Tuning the minimum direct gap of Mg3ZnO4 (Pm-3m) by biaxial strain in the (001) plane

At which biaxial strain in the (001) plane does Mg3ZnO4 (Pm-3m) have a minimum direct gap of 3.089 eV, within 0.020 eV? This is determined with PBE calculations in FLEUR MaX-R8.1. Only the following settings are available for runs: -1.6, -0.8, 0, +0.8 and +1.6 %.

The search begins at 0 %, with a result of 3.197 eV. The result exceeds the target. A second run at -0.8 %, to find the direction, gives 3.254 eV. A straight-line estimate gives about +1.52 %. The nearest setting, +1.6 %, yields 3.011 eV. From a straight line through the last two points, the target lies near +0.83 %. At +0.8 %, the nearest setting, the result is 3.103 eV. With this result inside the tolerance, the search ends. It took four runs.